To determine the biaxial strain in the (0001) plane at which GeSn2Se6 (P-31m) attains a density of 5.60 g/cm³, within 0.01 g/cm³, a series of r2SCAN+D3(BJ) calculations was carried out in GPAW 26.7.0. Only the settings -1.2, 0, +1.2 and +2.4 % can be examined, as the runs are restricted to these values.

A first run at 0 % produces 5.75 g/cm³. It is known that stretching a crystal usually lowers its density. As the result so far was too high, the search continued with +2.4 %, yielding 5.60 g/cm³. This is close enough to the target of 5.60 g/cm³, and the search ended after two runs.